### A target elastic constant C12 among crystals of the CdI2 type

For 13 crystals of the CdI2 type, the elastic constant C12 is calculated with rVV10 in the unnamed code, candidate by candidate, until one reaches 44.0 GPa within 2.0 GPa. The table below collects the mean nearest-neighbour distance of all candidates, as obtained in earlier calculations.

| candidate | mean nearest-neighbour distance (Å) |
|---|---|
| CoCl2 | 2.455 |
| GeSe2 | 2.636 |
| MnCl2 | 2.556 |
| VCl2 | 2.505 |
| SiSe2 | 2.511 |
| SiS2 | 2.336 |
| PtS2 | 2.434 |
| HfSe2 | 2.706 |
| PtSe2 | 2.572 |
| SnSe2 | 2.785 |
| SiO2 | 1.814 |
| TaSe2 | 2.634 |
| NiO2 | 1.896 |

Earlier results for crystals of the CdI2 type show that those with a larger mean nearest-neighbour distance mostly have a lower elastic constant C12. The search uses this to choose the next candidate.

First calculated is VCl2. Its elastic constant C12 comes out as 23.8 GPa.

The result lies below the target. Next is SiS2, whose mean nearest-neighbour distance of 2.336 Å is smaller, and the calculation gives 43.8 GPa.

This crystal meets the target of 44.0 GPa, found after two runs.